Identifying, among crystals with the rock-salt structure, a crystal of given bulk modulus

This search looks for a crystal with a bulk modulus of 149 GPa, within 7 GPa, among 11 crystals with the rock-salt structure. Each candidate is calculated separately with PBEsol as implemented in Quantum ESPRESSO. Values of volume per atom for the candidates, as obtained in earlier calculations, are collected below.

| candidate | volume per atom (Å³) |
|---|---|
| ZnTe | 22.55 |
| RbH | 26.01 |
| ZrC | 12.71 |
| CuO | 9.11 |
| LiF | 7.99 |
| NbN | 10.49 |
| SrS | 26.57 |
| HgTe | 26.97 |
| ScBi | 26.15 |
| ScSb | 24.42 |
| ZrAs | 19.75 |

Earlier results show that for crystals with the rock-salt structure the bulk modulus is mostly lower when the volume per atom is larger. The choice of candidates follows this trend.

1. ScBi is calculated first. Its bulk modulus is 65 GPa.
2. The result is too low. The next candidate therefore has a smaller volume per atom: ZrAs, at 19.75 Å³, which gives 130 GPa.
3. As the result lies below the target, ZrC is chosen next for its smaller volume per atom of 12.71 Å³. It yields 237 GPa.

With a target of 149 GPa, the search yields no match after three runs. The results and the guiding rule indicate a volume per atom between 12.71 Å³ and 19.75 Å³ for the wanted crystal, but the untried candidates all lie outside this interval. The result nearest to it was that of ZrAs, 130 GPa.